### Matching a target ionisation energy among films with (11-20) faces

To identify which of 12 films with (11-20) faces has an ionisation energy of 4.0 eV within 0.1 eV, we calculate the candidates one at a time with WC in SIESTA 5.4.2. We use crystal structures that were previously relaxed with r2SCAN. For each candidate, the band gap is known from earlier calculations and appears in the table below.

| candidate | crystal structure | film | band gap (eV) |
|---|---|---|---|
| MgZn4Te5(11-20) | R3m | 8.7 Å | 2.129 |
| Ga2In3As5(11-20) | R3m | 4.2 Å | 1.660 |
| GaInO3(11-20) | R3c | 7.9 Å | 1.365 |
| LiTaO3(11-20) | R3c | 10.4 Å | 3.454 |
| TiSiC2(11-20) | P3m1 | 4.9 Å | 0.377 |
| BaS(11-20) | NiAs type | 10.9 Å | 1.642 |
| Zn5Te4Se(11-20) | R3m | 8.5 Å | 1.955 |
| Al3AsPN(11-20) | P3m1 | 5.5 Å | 0.615 |
| AlInO3(11-20) | R3c | 7.7 Å | 1.789 |
| SiC2(11-20) | P3m1 | 5.9 Å | 0.377 |
| In5Sb2AsP2(11-20) | R3m | 6.5 Å | 0.479 |
| MgHgTe2(11-20) | R3m | 9.2 Å | 1.541 |

In earlier results for films with (11-20) faces, the ionisation energy is mostly higher where the band gap is larger. This guides which candidate we examine next.

1. The first candidate, Zn5Te4Se(11-20), gives 5.4 eV.
2. The value exceeds the target, and we choose Al3AsPN(11-20), whose band gap is smaller at 0.615 eV. It gives 5.1 eV.
3. Being above the target, this points to a crystal with a smaller band gap, and TiSiC2(11-20), at 0.377 eV, yields 4.0 eV.

This crystal is the one sought, and the search ends.